The search looks among 12 crystals of space group I4/mmm for one with a density of states near the Fermi level of 0.443 states/eV per atom, within 0.020 states/eV per atom. Candidates are calculated one by one with vdW-DF-cx in SIESTA 5.4.2. The crystal structures were relaxed beforehand with PBEsol. For each candidate, the mean atomic mass is known in advance:

```
candidate  mean atomic mass (u)
Sr2CrO4                      42
VPt3                        159
LaRu2P2                      81
Nb4CrN5                      49
Cr2Tl                       103
ZrCo2Si2                     53
TiTa2N3                      75
LaSi2                        65
NiIr2Si6                     68
LaGe2                        95
Sr2RuO4                      49
Ti2Pd                        67
```

For crystals of space group I4/mmm, earlier results link the mean atomic mass to the density of states near the Fermi level: where the mean atomic mass is higher, the density of states near the Fermi level is mostly higher. The choice of candidates follows this.

The first candidate is LaSi2, with a density of states near the Fermi level of 0.473 states/eV per atom.

The target lies below this value, so ZrCo2Si2, at a lower mean atomic mass of 53 u, is calculated next: 0.508 states/eV per atom.

ZrCo2Si2 goes against the rule of thumb and moves away from the target. Other factors than the mean atomic mass play a part, and the search goes on. Since the value is above the target, Sr2CrO4 is chosen for its lower mean atomic mass of 42 u. Its result is 0.371 states/eV per atom.

This is too low, so a crystal with a higher mean atomic mass is next: Nb4CrN5, at 49 u. It gives 0.449 states/eV per atom.

This is the crystal sought. The search took four runs.